Locating the biaxial strain in the (0001) plane that yields the required mean nearest-neighbour distance in Zr3CN (R-3)

The aim is to find the biaxial strain in the (0001) plane at which the mean nearest-neighbour distance of Zr3CN (R-3) reaches 2.273 Å, to within 0.001 Å. This is determined from calculations with PET-OMat-S in UPET. Runs can be carried out at -3, -2, -1 and 0 %, and nowhere in between.

The search begins at 0 %, which gives 2.281 Å. At this stage the result is too high. It is known that stretching a crystal usually moves its atoms apart, so the search moved to −2 %, which gave 2.267 Å.

A straight line through the last two runs reaches the target at about −1.1 %. The nearest available setting is −1 %, which gives 2.274 Å. This meets the target within the tolerance, so the search is complete after three runs.